The task is to identify which of 13 crystals of space group I4mm has a Young's modulus of 226 GPa, within 6 GPa. The Young's modulus is calculated for one candidate at a time with SevenNet-l3i5 in SevenNet. Earlier calculations provide the volume per atom for each candidate. These values are given in the following table.

| candidate | volume per atom (Å³) |
|---|---|
| CuAg2Mo2 | 15.44 |
| CsLaIrO4 | 15.49 |
| TiTaNbN3 | 10.50 |
| ZrHfNbN3 | 11.70 |
| TiWGe | 15.64 |
| VCoNiSi6 | 13.82 |
| HfNb2V2N5 | 10.52 |
| CeNi2SiGe | 16.08 |
| AlCuPtRu2 | 13.49 |
| Hf2MnCo | 15.69 |
| BaSr3Cl4F4 | 21.46 |
| Al4CoNiRh2 | 12.85 |
| Al4CoNiPd2 | 13.27 |

Within crystals of space group I4mm, earlier results show a lower Young's modulus for most of those with a larger volume per atom. This serves as a guide in choosing among the candidates.

1. The initial candidate is CuAg2Mo2, which gives 108 GPa.
2. To raise the result, the next crystal has a smaller volume per atom: HfNb2V2N5, at 10.52 Å³. Its calculation gives 230 GPa.

The crystal sought has thus been found after two runs.